A crystal with a specified maximum zone-centre phonon frequency without LO shift from among crystals of four elements

The aim was to identify, among 13 crystals of four elements, a crystal whose maximum zone-centre phonon frequency without LO shift is 665.9 cm⁻¹ to within 20.0 cm⁻¹, with each candidate calculated in turn by PBE in CP2K 2026.2.

From earlier calculations, the bulk modulus is available for all candidates. These values are listed below.

| candidate | structure | bulk modulus (GPa) |
|---|---|---|
| Al4AsP2N | R3m | 86 |
| CaZnAsI | R3m | 20 |
| AlGaInP3 | Imm2 | 72 |
| AlIn5P2N4 | Cm | 94 |
| AlB2PN2 | P3m1 | 200 |
| Ba2TiPbO6 | Fm-3m | 125 |
| Ti3NbSi2Ge2 | Pmmm | 129 |
| AlIn3Sb2P2 | R3m | 48 |
| AlIn2SbAs2 | P3m1 | 47 |
| CuAuSnBi | P3m1 | 73 |
| GaAuAsCl | I2_12_12_1 | 29 |
| ZnHg2SeS2 | P3m1 | 51 |
| Zn2GePbO6 | R3 | 147 |

Since earlier results for crystals of four elements show that a higher bulk modulus mostly goes with a higher maximum zone-centre phonon frequency without LO shift, the candidates are chosen with this in mind. A first calculation for AlIn2SbAs2 gives 331.8 cm⁻¹. The value lies below the target, and the next candidate, Ba2TiPbO6, has a higher bulk modulus of 125 GPa. It yields 678.1 cm⁻¹. With this result, the search has found the crystal it was looking for, after two runs.